## A target defect formation energy among point defects in crystals that contain nitrogen

Question: which of 14 point defects in crystals that contain nitrogen has a defect formation energy of 2.044 eV, within 0.200 eV? We calculate the defect formation energy with SevenNet-l3i5 in SevenNet, one candidate at a time.

Known outward shifts of the neighbours of the candidates, from earlier calculations:

```json
[
  {"candidate": "Al2InN3", "crystal structure": "P3m1", "defect": "In vacancy (site 1 of 2), cell of 35 atoms", "mean outward shift of neighbours (Å)": 0.007},
  {"candidate": "AlGaIn2N4", "crystal structure": "I-4", "defect": "N vacancy, cell of 31 atoms", "mean outward shift of neighbours (Å)": -0.033},
  {"candidate": "Zn3Al2Ge3N8", "crystal structure": "Cmm2", "defect": "Ge vacancy (site 2 of 2), cell of 31 atoms", "mean outward shift of neighbours (Å)": 0.565},
  {"candidate": "ZrHf3N4", "crystal structure": "Pm-3m", "defect": "N vacancy (next to 6 Hf), cell of 31 atoms", "mean outward shift of neighbours (Å)": -0.023},
  {"candidate": "Ga2InN3", "crystal structure": "P3m1", "defect": "Ga-on-N antisite (site 1 of 6), cell of 36 atoms", "mean outward shift of neighbours (Å)": 0.340},
  {"candidate": "B6PN5", "crystal structure": "R3", "defect": "B-on-P antisite, cell of 48 atoms", "mean outward shift of neighbours (Å)": -0.129},
  {"candidate": "NbN", "crystal structure": "NiAs type", "defect": "Nb vacancy, cell of 35 atoms", "mean outward shift of neighbours (Å)": 0.034},
  {"candidate": "WMoN2", "crystal structure": "Imm2", "defect": "W-on-Mo antisite, cell of 32 atoms", "mean outward shift of neighbours (Å)": -0.031},
  {"candidate": "Ga3In2N5", "crystal structure": "R3m", "defect": "N vacancy (site 1 of 5), cell of 29 atoms", "mean outward shift of neighbours (Å)": -0.129},
  {"candidate": "GaAlN2", "crystal structure": "P3m1", "defect": "Ga vacancy (site 3 of 3), cell of 47 atoms", "mean outward shift of neighbours (Å)": 0.200},
  {"candidate": "ZrHfN2", "crystal structure": "P-3m1", "defect": "Zr-on-Hf antisite, cell of 32 atoms", "mean outward shift of neighbours (Å)": 0.029},
  {"candidate": "InAlN2", "crystal structure": "R-3m", "defect": "In-on-Al antisite, cell of 28 atoms", "mean outward shift of neighbours (Å)": 0.138},
  {"candidate": "ZrTi7N4", "crystal structure": "Amm2", "defect": "Ti vacancy (site 2 of 4), cell of 23 atoms", "mean outward shift of neighbours (Å)": 0.145},
  {"candidate": "ScGaN2", "crystal structure": "Imma", "defect": "Ga vacancy (site 1 of 2), cell of 31 atoms", "mean outward shift of neighbours (Å)": 0.103}
]
```

For point defects in crystals that contain nitrogen, earlier results point one way: a larger outward shift of the neighbours mostly comes with a higher defect formation energy. The choice of candidate follows this. We start with the Nb vacancy in NbN, which gives 0.319 eV. Below target. Next is the Ga vacancy in GaAlN2, with a larger outward shift of the neighbours of 0.200 Å. Result: 6.988 eV. A linear estimate puts the required outward shift of the neighbours at about 0.077 Å. Among the remaining crystals the Ga vacancy in ScGaN2, at 0.103 Å, is nearest. Its result is 3.919 eV. So this is where the search stops. Going by the results so far and the rule we used to pick candidates, the crystal we want should have an outward shift of the neighbours between 0.034 Å and 0.103 Å. None of the untried candidates falls in that range. The closest we got was the Nb vacancy in NbN's, at 0.319 eV.